## Finding a crystal with a given elastic constant C11 among crystals that contain silver

Among 12 crystals that contain silver, I look for one whose elastic constant C11 is 85 GPa within 4 GPa. Each candidate gets its own PET-OMAD-S calculation in UPET.

For each candidate, the volume per atom from earlier calculations is:

| candidate | structure | volume per atom (Å³) |
|---|---|---|
| AgPd2Sn | F-43m | 16.40 |
| GaAgO2 | R-3m | 11.93 |
| Ag3BrCl2 | I4/mmm | 21.12 |
| Al3Ag | P-6m2 | 16.25 |
| MgAg | R-3m | 18.11 |
| MgAg2SnS4 | I-42m | 23.21 |
| AlCuAg | P3m1 | 14.57 |
| Mg3Ag2P2S | P4/mmm | 17.57 |
| BaAgSb | P6_3/mmc | 30.45 |
| GaAg2BSe4 | I-4 | 21.40 |
| BaAgTeF | P4/nmm | 24.03 |
| GaCuAg | I4mm | 14.36 |

Earlier results for crystals that contain silver show that those with a larger volume per atom mostly have a smaller value of elastic constant C11. I use this to choose the next candidate.

The first candidate is AlCuAg, with an elastic constant C11 of 174 GPa. Too high, so I move to a larger volume per atom and pick BaAgTeF (24.03 Å³). The result is 83 GPa. This crystal meets the target, and I end the search.